Suppose we need a volume per atom of 15.78 Å³, within 0.40 Å³, and have 12 crystals that contain arsenic to choose from. Using r2SCAN+rVV10 in VASP, we calculate the volume per atom of one candidate after another. For guidance we use the mean atomic mass, which is known for all candidates:

| candidate | structure | mean atomic mass (u) |
|---|---|---|
| Al3As2P | I-4m2 | 43.63 |
| GaBAsN | Amm2 | 42.37 |
| Al2B2AsN3 | P-6m2 | 24.07 |
| SrRu2As2 | I4/mmm | 87.92 |
| Ag2PbAsI | P3m1 | 124.95 |
| GaInAs2 | R3m | 83.60 |
| Ti3AsO2 | P-3m1 | 41.75 |
| AlGa2B3As3N3 | P-62m | 38.80 |
| BAs | P6_3/mmc | 42.87 |
| InAs | P4/nmm | 94.87 |
| AlGa2SbAs2 | P3m1 | 73.01 |
| Al2GaSbAs2 | P3m1 | 65.88 |

Earlier results show a rule for crystals that contain arsenic: if the mean atomic mass is higher, the volume per atom is mostly larger too. The choice follows this rule.

First comes Al3As2P: 21.92 Å³. That is too high, so the next crystal should have a lower mean atomic mass: Al2B2AsN3, with 24.07 u. It gives 15.90 Å³. This is the crystal we were looking for.